## Biaxial strain in the (0001) plane as a control parameter for the density of Li2TaOsO6 (R3)

At which biaxial strain in the (0001) plane does the density of Li2TaOsO6 (R3) reach 7.645 g/cm³, within 0.020 g/cm³? This section answers the question with PET-OMat-S calculations in UPET. Calculations are available only at -2.4, -1.2, 0, +1.2 and +2.4 %.

At +1.2 %, the starting point, the value is 7.436 g/cm³.
So far the value is too low. It is known that stretching a crystal usually lowers its density. The next run accordingly used 0 % and obtained 7.537 g/cm³.
A straight line through the last two runs reaches the target at about −1.3 %. The nearest available setting is −1.2 %, which gives 7.642 g/cm³.
This lies within the tolerance, and the search ends after three runs.